What we want is the biaxial strain in the (11-20) plane at which NbVCN (P3m1) has a Fermi velocity of 3.50 ×10⁵ m/s, give or take 0.01 ×10⁵ m/s. To find it, we run PBE calculations in VASP 6.6.1. Here the choice is fixed in advance: a run is possible at -1.5, 0, +1.5 and +3 % and at no other setting.

Our first run is at 0 %, and it returns 3.46 ×10⁵ m/s. Lower than we want. A single run can't show the direction, so we take +1.5 % next and get 3.36 ×10⁵ m/s. That step went the wrong way, so we go to the other side, −1.5 %, and get 3.53 ×10⁵ m/s. No available setting works. The target of 3.50 ×10⁵ m/s lies between the results for −1.5 % and 0 %, two neighbouring settings, yet both miss the tolerance. Of the two, −1.5 % is closest with 3.53 ×10⁵ m/s. Drawing a line between them, we would hit the target near −0.9 %.